We search 11 crystals that contain gallium for a band gap of 0.34 eV, allowing 0.06 eV. One candidate at a time is calculated with r2SCAN+D4 in VASP 6.6.1. Previous calculations supply the mean nearest-neighbour distance for all candidates. They are collected in the following table.

| candidate | structure | mean nearest-neighbour distance (Å) |
|---|---|---|
| Ga2SbAs | P-4m2 | 2.52 |
| GaS | R3m | 2.33 |
| Ga2TeSe | P6_3mc | 2.50 |
| Al5GaAs5P | Cm | 2.42 |
| GaB7N8 | Imm2 | 1.48 |
| GaSb3Te2Se4 | Cm | 2.73 |
| AlGa2P3 | P3m1 | 2.35 |
| GaIn3S4 | P3m1 | 2.48 |
| Al4GaInAs6 | C222 | 2.46 |
| Al2Ga3P5 | R3m | 2.35 |
| Ga2InP3 | P6_3mc | 2.38 |

Among crystals that contain gallium, a larger mean nearest-neighbour distance mostly goes with a smaller band gap, as earlier results show. The search uses this to pick candidates.

1. We start with AlGa2P3 and obtain 1.86 eV.
2. Above the target: the next choice is GaSb3Te2Se4, with a larger mean nearest-neighbour distance of 2.73 Å, giving 0.33 eV.

That meets the tolerance. The search ends here after two runs.